The runs below search 13 crystals that contain germanium for one with a transverse speed of sound of 4.03 km/s, within 0.08 km/s. Candidates are taken in turn, and each is calculated with PET-OMAD-S in UPET.

Earlier calculations give the mean nearest-neighbour distance of each candidate, and these values are listed in the following table.

```
candidate,mean nearest-neighbour distance (Å)
LaInGe (P6_3/mmc),2.882
Cd2SiGeAs3P (P1),2.381
Si3Ge (R3m),2.362
Ta2Si3Ge (Amm2),2.687
NbW2Si4Ge2 (C2/m),2.615
CaMgGe2O6 (R-3),1.940
Mg2ZnGeS4 (P4mm),2.558
Ru2SiGe (P3m1),2.528
MgGeN2 (I-42d),1.925
SrGeTeS6 (P-31c),2.449
Si3Ge11 (R3m),2.419
TaWGe2 (R-3m),2.560
Cd2SiGeN4 (P2_1),1.898
```

Among crystals that contain germanium, earlier results indicate that a larger mean nearest-neighbour distance mostly goes with a lower transverse speed of sound, so the search was steered by the mean nearest-neighbour distance of each candidate.

Calculating Ru2SiGe first yields a transverse speed of sound of 3.17 km/s. That result is too low, so the next candidate is a crystal with a smaller mean nearest-neighbour distance: Si3Ge, whose mean nearest-neighbour distance is 2.362 Å. It gives 3.90 km/s. To bring the value up, the search turns to CaMgGe2O6, which has a smaller mean nearest-neighbour distance of 1.940 Å. Its result is 3.98 km/s. With this the search ended, since this crystal meets the target of 4.03 km/s, after three runs in total.